# Screening crystals of space group I-42d by minimum optical phonon frequency

I look among 13 crystals of space group I-42d for one with a minimum optical phonon frequency of 42 cm⁻¹ within 4 cm⁻¹, calculating each candidate in turn with PET-OMat-S in UPET. For each candidate, the bulk modulus is available from earlier calculations:

```
candidate,bulk modulus (GPa)
MgZnSe2,49.97
ZnSnAs2,50.79
Si2PbN4,173.46
LiInTe2,22.65
Lu2GeTe,38.01
CuPbP2,62.99
CdPbP2,47.87
ScInN2,125.49
LiInS2,36.86
Hg2SeS,44.32
CdSnAs2,42.32
MgGeN2,143.52
MgHgTe2,34.71
```

In earlier results for crystals of space group I-42d, the minimum optical phonon frequency mostly rises with the bulk modulus, so a higher bulk modulus points to a higher minimum optical phonon frequency. I picked candidates on that basis.

For MgHgTe2, the first candidate, I get 27 cm⁻¹.

The last result falls short, so I turn to CdPbP2, whose bulk modulus of 47.87 GPa is higher. This gives 44 cm⁻¹.

With this result, the search is complete. This is the crystal I was after.